This search looks for the biaxial strain in the (001) plane that gives Na2S (antifluorite) a mean nearest-neighbour distance of 2.828 Å, to within 0.003 Å. Each run is a PBEsol calculation in ABINIT. The possible settings are -2, -1, 0, +1 and +2 %. Values between them were not calculated.

The first run is made at 0 %. The result is 2.816 Å. The last result was too low. In general, stretching a crystal usually moves its atoms apart. This led to +2 % as the next setting, with a result of 2.843 Å. The last two runs define a straight line. It meets the target at about +0.9 %. The next run is at +1 %, the nearest setting. The result is 2.830 Å. The result lies within the tolerance. No further runs were needed.

A full list of the runs follows. The table keeps the order in which they were made.

| strain (%) | mean nearest-neighbour distance (Å) |
|---|---|
| 0 | 2.816 |
| 2 | 2.843 |
| 1 | 2.830 |